## Finding a wanted formation energy among crystals that contain hydrogen

Using PET-OMat-S+D3(BJ) in UPET 0.3.1, I calculate the formation energy of one candidate at a time until one of 12 crystals that contain hydrogen reaches -0.59 eV/atom, within 0.04 eV/atom.

The table shows the mean nearest-neighbour distance of the candidates, taken from earlier calculations.

| candidate | structure | mean nearest-neighbour distance (Å) |
|---|---|---|
| CaLiH3 | cubic perovskite | 1.9202 |
| Sr2CaGa3Sn3H3 | R3 | 2.1690 |
| K4NiPtH4 | P4/mmm | 2.0544 |
| SrCaH4 | P4/nmm | 2.4060 |
| K3HI2 | P4/mmm | 3.0933 |
| Sr2H3I | P-3m1 | 2.6290 |
| H2C9S2Br2N2 | P-1 | 1.4016 |
| SrCaH4 | Pmn2_1 | 2.3326 |
| PdH12C12N2Cl4 | P-1 | 1.3008 |
| MgCdB4H16 | Cmm2 | 1.2976 |
| H3CBr | P2_1/c | 1.2641 |
| PtH12C12N2Cl4 | P-1 | 1.2999 |

Earlier results on crystals that contain hydrogen link a larger mean nearest-neighbour distance to a lower formation energy in most cases, and I rely on that when picking candidates. The first candidate is H2C9S2Br2N2. Its formation energy comes out as 0.08 eV/atom. Too high, so the next candidate should have a larger mean nearest-neighbour distance. I pick SrCaH4 (P4/nmm), with 2.4060 Å, which gives -0.60 eV/atom. With this crystal I have found the one with -0.59 eV/atom, after two runs in all.